At which biaxial strain in the (111) plane does the density of TbH2 (fluorite) come to 7.511 g/cm³, within 0.006 g/cm³? To answer this, CHGNet 0.3.0 calculations are run in the chgnet package at several settings. Calculations are possible at -2.25, -1.5, -0.75 and 0 %. Settings in between these values are not covered.

The search starts at -2.25 %, where the result is 7.576 g/cm³. A result that is too high can be corrected with a known relation, namely that stretching a crystal usually lowers its density. Following it, the search continues at -1.5 %, which gives 7.543 g/cm³. A straight line through the last two runs reaches the target at about -0.77 %. The nearest available setting is -0.75 %, which gives 7.507 g/cm³. That is close enough to the target of 7.511 g/cm³, and the search stops after three runs.